The task: find the biaxial strain in the (0001) plane at which ZnTe (wurtzite) has a volume per atom of 27.766 Å³, give or take 0.100 Å³. Each trial is a PBEsol calculation run in VASP. Keep in mind that results can be obtained for -3.6, -2.4, -1.2 and 0 % only, so those are the settings we can check.

Our first try is at 0 %, and it comes out at 27.951 Å³. The current value is too high, and stretching a crystal usually gives it more volume. Both together point to -1.2 % as the next setting. Running it gives 27.468 Å³. The search ends without a match. The target of 27.766 Å³ falls between -1.2 % and 0 %, two neighbouring settings, and neither is close enough. The better of them is 0 %, at 27.951 Å³. A straight line between their results crosses the target at about -0.5 %.